The aim here is to find at which share of S replaced by Se the density of TaSN (P4/nmm) comes to 11.1 g/cm³, within 0.1 g/cm³. I answer this with PBEsol calculations in VASP 6.6.1. Calculations can be carried out only at the following settings: 0, 25, 50, 75 and 100 %.

The first run, at 75 %, gave 10.8 g/cm³. The result is too low, but one point cannot show the direction of change, so I added a run at 100 %. This gave 11.1 g/cm³. This is close enough to 11.1 g/cm³ to fall within the tolerance, so no further runs were needed.